The aim here is to find the share of Se replaced by Te at which GaSe (single layer) has a mean nearest-neighbour distance of 2.57 Å, within 0.01 Å. The mean nearest-neighbour distance was calculated with PBE in VASP 6.6.1. Runs could be performed only at 0, 33.3, 50, 83.3 and 100 %.

A first run at 50 % gives 2.54 Å.

The value is below the target. Since one run alone cannot tell us which way to go, we tried 33.3 % next and obtained 2.52 Å.

Fitting a straight line to the last two points gives an estimate of about 75 %. The next run is at the nearest available setting, 83.3 %, and gives 2.57 Å.

That result lies within the tolerance, so the search stops after three runs.